### Tuning the maximum zone-centre phonon frequency without LO shift of SiC (zinc blende) by biaxial strain in the (111) plane

Which biaxial strain in the (111) plane gives SiC (zinc blende) a maximum zone-centre phonon frequency without LO shift of 809.0 cm⁻¹, within 2.0 cm⁻¹? Runs with AM05 in VASP are used to find it. Runs are available only at -1, 0, +1 and +2 %.

Starting at 0 %, the calculation gives 789.1 cm⁻¹.

This lies below the target. A single run cannot show the trend, so the next run is at +1 %. The result is 783.1 cm⁻¹.

The last change took the value further from the target. The next setting is −1 %. There the value is 809.5 cm⁻¹.

This is within the tolerance of the target, so the search stops.

By interpolation, the setting for exactly 809.0 cm⁻¹ is about −0.98 %.

Each run described above appears in the table below. The order is the order of computation.

| strain (%) | max. phonon at Γ, no LO shift (cm⁻¹) |
|---|---|
| 0 | 789.1 |
| 1 | 783.1 |
| −1 | 809.5 |